Screening crystals that contain nitrogen for a chosen minimum direct gap

The question is which of 11 crystals that contain nitrogen has a minimum direct gap of 3.3 eV within 0.2 eV. To answer it, we calculate the minimum direct gap with r2SCAN+rVV10 in VASP, taking the candidates one by one. The crystal structures used here had been relaxed beforehand with LDA.

The table below lists the mean atomic mass of every candidate, which is known in advance.

| candidate | structure | mean atomic mass (u) |
|---|---|---|
| Sc7InN8 | Cmmm | 33.8 |
| AlN | NiAs type | 20.5 |
| CuPN2 | I-42d | 30.6 |
| Si2N2O | Cmc2_1 | 20.0 |
| Ga3AlN4 | Cm | 36.5 |
| AlN | zinc blende | 20.5 |
| AlN | wurtzite | 20.5 |
| Sc7AlN8 | Cmmm | 28.4 |
| AlN | Pa-3 | 20.5 |
| Y3AlGaIn3N8 | Cm | 51.2 |
| Si2GeN4 | Pm | 26.4 |

For crystals that contain nitrogen, earlier results suggest that the mean atomic mass and the minimum direct gap tend to move in opposite directions: a higher mean atomic mass mostly comes with a smaller minimum direct gap. This helps us choose among the candidates. For the first candidate, AlN (zinc blende), the minimum direct gap comes to 5.0 eV. This is too high, so a crystal with a higher mean atomic mass is chosen next: Sc7AlN8, with a mean atomic mass of 28.4 u. It gives 0.3 eV. As the last result is too low, we pick Si2GeN4, whose mean atomic mass of 26.4 u is lower, and find 4.5 eV. At this point the search can go no further. The rule we have followed, together with what the calculations have shown, puts the mean atomic mass of the wanted crystal somewhere between 26.4 u and 28.4 u, yet none of the remaining candidates lies there. Of everything computed in the three runs, the value for Si2GeN4 came closest, at 4.5 eV.